At which biaxial strain in the (0001) plane does the minimum direct gap of Si3Ge (R3m) reach 1.58 eV, within 0.03 eV? Answered by HSE06@PBE calculations in GPAW. Geometries come from an earlier relaxation with PBEsol. Choice of setting is restricted to -1.5, -0.75, 0, +0.75 and +1.5 %.

First run at 0 %: 1.79 eV. The result is too high. To find the direction, a run at +1.5 % follows: 1.37 eV. A straight line through the last two results points to about +0.75 %. +0.75 % is the nearest setting and gives 1.58 eV. This lies within tolerance. No further runs are needed.